Goal of this workflow: a mean nearest-neighbour distance of 2.842 Å (within 0.001 Å) for Pt3Sn (Cu3Au type), reached by adjusting the pressure. Each run is a PBE calculation in GPAW. The set of settings that can be run is fixed to 0, 2, 4 and 6 GPa.

Our first setting is 0 GPa, which gives 2.869 Å. Running 2 GPa next gives 2.860 Å. This setting was chosen because the value was too high and pressure usually brings the atoms closer together. Drawing a straight line through the last two points puts the target near 6.0 GPa. We run at 6 GPa, the closest setting we can use, and get 2.842 Å. Since the value is within the tolerance, the workflow stops at this point.